Screening crystals that contain hydrogen for a chosen density

Which of 10 crystals that contain hydrogen has a density of 4.2 g/cm³, within 0.2 g/cm³? We calculate the density one candidate at a time with PBEsol in GPAW 26.7.0. For all candidates, the mean atomic mass is known in advance:

\begin{tabular}{lr}
\hline
candidate & mean atomic mass (u) \\
\hline
Ca2OsH6 (Fm-3m) & 30.71 \\
TaHO2 (P4/mmm) & 53.49 \\
Li4GaH4 (I4/m) & 11.28 \\
NaH (P6\_3/mmc) & 12.00 \\
Ca3ReH7 (P6\_3/mmc) & 28.50 \\
ScGaTe2H2 (Pmm2) & 61.98 \\
KHClF (Ima2) & 23.64 \\
MgInHC (P4/mmm) & 38.04 \\
Rb4TiPtH12 (P-3m1) & 33.16 \\
LuTiH4 (P4/mmm) & 37.81 \\
\hline
\end{tabular}

We use a trend from earlier results for crystals that contain hydrogen: where the mean atomic mass is higher, the density is mostly higher.

1. The search begins with NaH. The result is 1.2 g/cm³.
2. Since the result is too low, the next candidate has a higher mean atomic mass: LuTiH4, at 37.81 u, giving 7.4 g/cm³.
3. A straight line through the last two results puts the target at a mean atomic mass of about 24.49 u. Of the remaining crystals, KHClF comes nearest (23.64 u). It gives 2.1 g/cm³.
4. From the last two results, a straight line gives about 29.25 u for the mean atomic mass. We take Ca3ReH7 (28.50 u) and get 3.8 g/cm³.
5. The linear estimate is a mean atomic mass of about 29.64 u. The closest remaining candidate is Ca2OsH6, at 30.71 u, which gives 5.0 g/cm³.

Summary: no hit. Expected mean atomic mass: between 28.50 u and 30.71 u, based on the results and the search rule. Untried candidates in that range: none. Closest result: Ca3ReH7, with 3.8 g/cm³.